Calculations with r2SCAN in the unnamed plane-wave code are run on one candidate at a time to find which of 10 crystals of three elements has a c-axis lattice thermal conductivity at 300 K of 8.9 W/(m K), within 1.0 W/(m K).

For each candidate, the Debye temperature is already available from earlier calculations and is collected in the table that follows.

```
candidate  structure  elastic Debye temperature (K)
CdPbAs2        I-42d                            192
InCuSe2        I-42d                            232
LiAlO2      P4_12_12                            692
GaAgSe2        I-42d                            201
GaAlAs2        P-4m2                            373
NaTaO3           R3c                            491
ScInO3           R32                            529
Cd2HgS3         P3m1                            193
CdSnAs2        I-42d                            234
In2AsP          P3m1                            274
```

Since earlier results for crystals of three elements show that those with a higher Debye temperature mostly also have a higher c-axis lattice thermal conductivity at 300 K, the Debye temperature served as a guide in choosing the next candidate. For InCuSe2, the first crystal tried, the result is 7.8 W/(m K). Since the value lies below the target, the search moves to a higher Debye temperature and takes CdSnAs2 (234 K), which yields 9.2 W/(m K). That result matches the target of 8.9 W/(m K), so this crystal is the one that was sought.